Strain along [0001] under uniaxial stress as a route to a target density in NbN (NiAs type)

This search looks for the strain along [0001] under uniaxial stress at which the density of NbN (NiAs type) equals 8.48 g/cm³, to within 0.01 g/cm³. All runs are done with PBEsol in GPAW. The available settings are 0, +0.8, +1.6 and +2.4 %, and no others can be run.

Starting at 0 %, the calculation gives 8.56 g/cm³.

The current result is too high, and stretching a crystal usually lowers its density. The search therefore continues with +1.6 %, which gives 8.48 g/cm³.

That lies within the tolerance around the target of 8.48 g/cm³. The search stops here.